## Screening of crystals that contain aluminium by band gap

Calculations with r2SCAN+D3(BJ) in GPAW were made, one candidate at a time, to find which of 11 crystals that contain aluminium had a band gap of 1.003 eV within 0.080 eV. The candidates, with their mean nearest-neighbour distance from earlier calculations, were as follows.

| candidate | mean nearest-neighbour distance (Å) |
|---|---|
| Al2GaP3 (I-4m2) | 2.36 |
| Al3As2P (Imm2) | 2.39 |
| Al2AsP (P3m1) | 2.39 |
| Ga3AlN4 (P3m1) | 1.93 |
| AlBN2 (P-6m2) | 1.65 |
| AlGa2In5Te3Se5 (Pm) | 2.60 |
| AlGaCu2Se4 (I-4) | 2.40 |
| Al2AsP (R3m) | 2.39 |
| InAlSb2 (P3m1) | 2.70 |
| Al6AsP5 (P-4m2) | 2.37 |
| AlAs (wurtzite) | 2.45 |

Earlier results for crystals that contain aluminium showed that those with a larger mean nearest-neighbour distance mostly had a smaller band gap. This guided the choice of candidates.

First, AlBN2 was calculated: 2.912 eV. Too high, so the search moved to a larger mean nearest-neighbour distance, choosing AlGaCu2Se4 at 2.40 Å. It gave 1.052 eV. This was the crystal that was sought, and the search stopped after two runs.